# Matching a required minimum direct gap within a set of crystals that contain nitrogen

Among 11 crystals that contain nitrogen, I look for a minimum direct gap of 4.3 eV within 0.1 eV. Each candidate is calculated in turn with r2SCAN0 in VASP. The geometries come from an earlier relaxation with PBEsol, not from the method used for the properties. The mean atomic mass is already known for every candidate and is listed below.

| candidate | mean atomic mass (u) |
|---|---|
| B4AsN3 (P-43m) | 20.02 |
| Y2ScGaN4 (P2/m) | 43.56 |
| LaY3N4 (Cmmm) | 57.71 |
| Sc3GaN4 (P-43m) | 32.58 |
| ScAl3N4 (Pm-3m) | 22.74 |
| Si3N4 (P31c) | 20.04 |
| ScAlN2 (C2/m) | 24.99 |
| ScInN2 (P4/mmm) | 46.95 |
| Y3InN4 (Pm-3m) | 54.70 |
| Sc3InN4 (Cmmm) | 38.21 |
| Ge3N4 (Fd-3m) | 39.13 |

Earlier results for crystals that contain nitrogen show that those with a higher mean atomic mass mostly have a smaller minimum direct gap. I use this trend to guide the choice of the next candidate.

A first calculation for Y2ScGaN4 yields 2.6 eV.

Since the value is too low, the next candidate should have a lower mean atomic mass. I take Sc3GaN4 (32.58 u), which yields 4.4 eV.

This crystal matches the target of 4.3 eV within the tolerance, so it is the one I was looking for. The search took two runs.